We sought the pressure at which the band gap of Ba3HfTi2O9 (P4/mmm) reaches 1.75 eV within 0.01 eV, using LDA calculations in SIESTA. The structures entering these calculations had been optimized with PBEsol. Calculations are available only at the following settings: 0, 3, 6 and 9 GPa.

We began at 0 GPa, which yields 1.72 eV. The first run used the extreme setting and returned a value that was too low. This left settings on a single side of it, of which 6 GPa was tried next. The result was 1.78 eV.

A straight line through the last two runs reaches the target at about 3.0 GPa. The nearest available setting, 3 GPa, gives 1.75 eV. This agrees with the target of 1.75 eV within the tolerance, and the search ends after three runs.